Among 14 crystals of two elements, one with a minimum direct gap of 1.42 eV (tolerance 0.20 eV) is sought. Each candidate is calculated separately, WC in GPAW 26.7.0. Structures were relaxed beforehand with HSE06.

Known mean atomic mass of each candidate:

\begin{tabular}{lrr}
\hline
candidate & structure & mean atomic mass (u) \\
\hline
ZnP2 & Pna2\_1 & 42.4 \\
HfO2 & P4\_2/nmc & 70.2 \\
In2S3 & R-3c & 65.2 \\
BeO & P4\_2/mnm & 12.5 \\
Ga2Se3 & Cc & 75.3 \\
GeS2 & I-42d & 45.6 \\
MgSe & P4\_2/mnm & 51.6 \\
MgS & P4\_2/mnm & 28.2 \\
CdSe & zinc blende & 95.7 \\
SnO2 & rutile & 50.2 \\
HfO2 & P2\_1/c & 70.2 \\
SiN2 & Pa-3 & 18.7 \\
In2O3 & R-3c & 55.5 \\
MgTe & P4\_2/mnm & 76.0 \\
\hline
\end{tabular}

In earlier results for crystals of two elements, mean atomic mass and minimum direct gap mostly move in opposite directions: a higher mean atomic mass goes with a smaller minimum direct gap. The next candidate is chosen on that basis.

The first candidate is BeO. Its minimum direct gap comes out as 7.27 eV. The result is too high. Moving to a higher mean atomic mass, MgTe at 76.0 u gives 2.20 eV. Linear estimate: target near mean atomic mass 85.8 u. CdSe, at 95.7 u, is closest among those left and gives 0.42 eV. The search ended without a match. Based on the results so far and the search rule, the wanted crystal should have a mean atomic mass between 76.0 u and 95.7 u, but none of the untried candidates falls in that range. The closest result was that of MgTe, at 2.20 eV.